## Finding a crystal with a given formation energy among crystals of four elements

Among 12 crystals of four elements, we look for a formation energy of -0.5539 eV/atom with a tolerance of 0.0800 eV/atom. The formation energy of each candidate is calculated with r2SCAN in the unnamed code, one at a time. Earlier calculations give the mean nearest-neighbour distance of each candidate, as listed below.

| candidate | mean nearest-neighbour distance (Å) |
|---|---|
| In3AgAs2Se2 (P-4m2) | 2.64 |
| ScCu2N2Cl (P-6m2) | 2.10 |
| Ti2MoCN2 (P3m1) | 2.11 |
| ZnAlNO (Pca2_1) | 1.87 |
| LaCd2Ru2B (P4/mmm) | 2.47 |
| LiCoIrSi (P3m1) | 2.36 |
| TiTa2Nb2N5 (I4/mmm) | 2.14 |
| CdPtTeSe (P4/mmm) | 2.79 |
| Ba2ZrSnO6 (P4/mmm) | 2.24 |
| AlGa3In2N6 (P31m) | 1.95 |
| AlIn4Sb3N2 (R3m) | 2.40 |
| Ba2SrFe3O9 (P-3m1) | 2.11 |

The choice is guided by earlier results for crystals of four elements. In these, the crystals with a larger mean nearest-neighbour distance mostly also have a higher formation energy.

We start with CdPtTeSe, which gives -0.2757 eV/atom. To lower the result, we choose a smaller mean nearest-neighbour distance. The candidate In3AgAs2Se2 (2.64 Å) gives -0.4552 eV/atom. Linear estimate: a mean nearest-neighbour distance of about 2.56 Å. Nearest candidate left: LaCd2Ru2B, with 2.47 Å. Result: -0.1908 eV/atom. Against the expected tendency, LaCd2Ru2B moved the result away from the target. The mean nearest-neighbour distance alone does not determine the outcome. The search goes on. To lower the result, we choose a smaller mean nearest-neighbour distance. The candidate LiCoIrSi (2.36 Å) gives -0.5044 eV/atom. No further crystals need to be checked, because this result is within the tolerance. This crystal is the one that was looked for.